This section shows how to search a set of 10 crystals that contain gallium for a shear modulus of 13.1 GPa, within 2.0 GPa. The shear modulus of each candidate is calculated in turn with SevenNet-0 in SevenNet.

For each candidate, the formation energy is known from earlier calculations and is shown below.

```
candidate     structure  formation energy (eV/atom)
Al4GaP5             I-4                       -0.61
AlGaO3              R3m                       -2.42
AlGa3InN5          Imm2                       -0.55
Ga3SbAs2           P3m1                       -0.26
GaInSb2           F-43m                       -0.12
Mn4AlGaC2         P-6m2                       -0.18
GaCu6Sn           P-3m1                       -0.04
MgAl2Ga2CdO8       Imm2                       -2.31
YAl2GaO6             R3                       -2.80
Ga2SbP            P-4m2                       -0.23
```

Within crystals that contain gallium, earlier results show that the shear modulus is mostly lower when the formation energy is higher. This observation guides the choice that follows. For the first run we choose YAl2GaO6, and obtain 78.6 GPa. Because this is too high, the next run is for Ga2SbP, a crystal with a higher formation energy (-0.23 eV/atom). It yields 19.6 GPa. The result lies above the target. We therefore turn to GaInSb2, which has a higher formation energy of -0.12 eV/atom, and obtain 12.8 GPa. This is the crystal we were looking for, and the search ends here after three runs.